### Which biaxial strain in the (001) plane gives CdAu10Sn (C2) the density we want?

At which biaxial strain in the (001) plane does the density of CdAu10Sn (C2) reach 16.110 g/cm³, within 0.010 g/cm³? I answer this with SevenNet-l3i5 calculations in SevenNet 0.13.0. Runs are available at -1.5, -0.75, 0, +0.75 and +1.5 % and at no other setting.

Starting at 0 %, I obtain 16.188 g/cm³.

The current result is too high. I use the fact that stretching a crystal usually lowers its density to choose the side, and run +0.75 %. The result is 16.135 g/cm³.

I keep going the same way, to +1.5 %, since the last step was right but too short. It yields 16.076 g/cm³.

The search ends without a match. The target of 16.110 g/cm³ lies between the results for +0.75 % and +1.5 %, which are neighbours, yet both miss the tolerance. I report +0.75 % as the closest, with 16.135 g/cm³. Interpolating linearly between the two gives about +1.07 %.